Search over pressure for a prescribed mean nearest-neighbour distance in Pt (fcc)

Target: a mean nearest-neighbour distance of 2.766 Å (tolerance 0.001 Å) for Pt (fcc), adjusted through the pressure. Method: PBEsol, the unnamed code. Within this data set, the setting takes the values 0, 1.5, 3 and 6 GPa only.

The initial calculation at 0 GPa yields 2.771 Å.

The value obtained so far is too high, and pressure usually brings the atoms closer together. The search therefore moved to 1.5 GPa, where the result is 2.766 Å. This is within the tolerance, and the search ends after two runs.